Which of the 8 crystals that contain bromine reaches a band gap of 0.4 eV, within 0.1 eV? The candidates are calculated in turn with PBE, using PySCF. All structures were first relaxed with PBE+D3(BJ), and the calculations were then performed on them.

The candidates and their known mean atomic mass are as follows.

| candidate | mean atomic mass (u) |
|---|---|
| InAuBr2 (P3m1) | 117.90 |
| NbS2Br2 (C2/m) | 63.37 |
| Nb2SeS3Br4 (Cm) | 68.06 |
| MoPBr (R3m) | 68.94 |
| NbSe2Br2 (C2/m) | 82.13 |
| Nb2Se3SBr4 (Cm) | 77.44 |
| NbSeSBr2 (Cm) | 72.75 |
| AgAuBr2 (P3m1) | 116.16 |

In earlier results for crystals that contain bromine, the mean atomic mass and the band gap mostly move in opposite directions: a higher mean atomic mass goes with a smaller band gap. This is used to select the next candidate.

We begin with NbS2Br2, which gives 1.4 eV. Too high. We move to a higher mean atomic mass and take AgAuBr2, whose mean atomic mass is 116.16 u. The result is 0.2 eV. Too low. We move to a lower mean atomic mass and take NbSe2Br2, whose mean atomic mass is 82.13 u. The result is 0.6 eV. In total, three runs were carried out. Their results, like the rule used to choose candidates, indicate that the wanted crystal should have a mean atomic mass between 82.13 u and 116.16 u. Since no untried candidate lies within these bounds, the search stops at this point. The nearest value obtained was 0.6 eV, for NbSe2Br2.